**Identifying a crystal with the target maximum zone-centre phonon frequency without LO shift among crystals that contain barium**

The aim is to find, among 15 crystals that contain barium, a crystal whose maximum zone-centre phonon frequency without LO shift is within 20.00 cm⁻¹ of 366.79 cm⁻¹. Each candidate is calculated in turn with PET-MAD-S 1.6 in UPET 0.3.1.

For all candidates, the mean atomic mass is known beforehand and listed below.

```
candidate         structure  mean atomic mass (u)
Ba4Bi2PN               Amm2                   127
BaPd2SeC               P4mm                    88
BaPd2SbP               P4mm                   101
BaLu2Ta               P-6m2                   167
Ba2PdH6                Cmce                    43
BaCd2AsP               P4mm                    94
Ba3SeS2               P-6m2                    93
BaAl4                I4/mmm                    49
BaAsF                  Cmcm                    77
BaHF           half-Heusler                    52
BaMo3Te3             P6_3/m                   115
Ba2YTaF12              C222                    48
BaCuF3     cubic perovskite                    52
BaAg4N2            I4_1/amd                    85
BaSnN3     cubic perovskite                    60
```

The choice uses the trend found earlier for crystals that contain barium: a higher mean atomic mass mostly comes with a lower maximum zone-centre phonon frequency without LO shift. First, BaLu2Ta is calculated, giving 143.80 cm⁻¹. A lower mean atomic mass should raise the result, so BaMo3Te3 (115 u) is calculated next, giving 236.24 cm⁻¹. This is too low, so a crystal with a lower mean atomic mass follows: BaPd2SbP (101 u), which gives 256.62 cm⁻¹. Since the result is too low, we turn to a lower mean atomic mass and take BaCd2AsP (94 u). It gives 269.42 cm⁻¹. Being too low, the result calls for a lower mean atomic mass. BaPd2SeC, with 88 u, gives 369.61 cm⁻¹. It is thus the crystal sought, identified after five runs.